# In2TeSe (single layer): setting the mean nearest-neighbour distance by biaxial strain in its plane

The task is to find the biaxial strain in its plane at which the mean nearest-neighbour distance of In2TeSe (single layer) reaches 2.798 Å, within 0.002 Å. We answer this with PBE calculations in VASP. Calculations are limited to this set: -2, -1, 0, +1 and +2 %.

We start at 0 % and get 2.779 Å. It helps to remember that stretching a crystal usually moves its atoms apart. Our value is too low, so +1 % is the next setting on the right side, and it gives 2.788 Å. Drawing a straight line through the last two results, the target lies near +2.1 %. The nearest available setting, +2 %, gives 2.797 Å. That falls within the tolerance, so the search is finished.